This section searches 13 crystals that contain barium for a volume per atom of 17.9 Å³, within 0.7 Å³. Each candidate is calculated in turn with PBEsol in VASP.

The mean atomic mass is known for all candidates. The table lists it.

\begin{tabular}{lrr}
\hline
candidate & structure & mean atomic mass (u) \\
\hline
Ba2HN & R-3m & 72 \\
BaMgGe & P4/nmm & 78 \\
BaSrMg4Sb4 & P2/m & 81 \\
Ba3Ti2TaO9 & P4/mmm & 56 \\
Ba3HfSnO7 & I4mm & 68 \\
Ba2InSbO6 & Fm-3m & 61 \\
Ba2TiRuO6 & Pmm2 & 52 \\
Ba2GeTeSe2S & Pm & 95 \\
Ba2MgHgO4 & P4/mmm & 70 \\
BaBe2P2 & I4/mmm & 43 \\
Ba4SO3 & Pm-3m & 79 \\
Ba2TaFeO6 & Fm-3m & 61 \\
Ba3Sr3Zn2N6 & P-6 & 64 \\
\hline
\end{tabular}

Among crystals that contain barium, a higher mean atomic mass mostly goes with a larger volume per atom. The search uses this to pick candidates.

The first candidate is Ba2InSbO6. Its volume per atom comes out as 14.2 Å³. This result is too low. A crystal with a higher mean atomic mass is therefore next. This is Ba3HfSnO7, with a mean atomic mass of 68 u. It gives 15.5 Å³. The last two results define a straight line. It reaches the target at a mean atomic mass of about 81 u. BaSrMg4Sb4 is nearest among those left, at 81 u, and it gives 30.8 Å³. A linear estimate from the last two results gives a mean atomic mass of about 70 u. The closest remaining candidate is Ba2MgHgO4, with 70 u. Its result is 18.3 Å³. This value is close enough to the target. No further crystal is checked.